Question: at which biaxial strain in the (0001) plane does the volume per atom of Hg3TeSeS (P3m1) reach 32.0 Å³, within 0.1 Å³? Calculations with PBE in GPAW answer it. Runs are available only at -0.8, 0, +0.8 and +1.6 %.

The search starts at −0.8 %. The result is 31.1 Å³.

The value so far is too low. Since stretching a crystal usually gives it more volume, the next setting is +0.8 %. It gives 31.7 Å³.

A straight line through the two latest runs meets the target at about +1.60 %. At +1.6 %, the nearest setting, the run gives 32.0 Å³.

This is within the tolerance. The search ends.